This memo tracks a search on Ba2TaFeO6 (P4/mmm). The strain along [110] under uniaxial stress is varied until the volume per atom is 13.013 Å³ within 0.010 Å³. All runs use PBEsol in VASP. The calculations cover -4.5, -3, -1.5 and 0 %. No other settings are available.

We begin at 0 % and get 13.117 Å³. The last result was too high. The next step follows because stretching a crystal usually gives it more volume. It is -1.5 %, which gives 13.041 Å³. The last step went the right way but not far enough. Next is -3 %, further on. It gives 12.974 Å³. No available setting hits the target. 13.013 Å³ lies between the results of the adjacent settings -3 % and -1.5 %, and both are outside the tolerance. The nearer one is -1.5 %, at 13.041 Å³. A linear estimate places the target at about -2.1 %.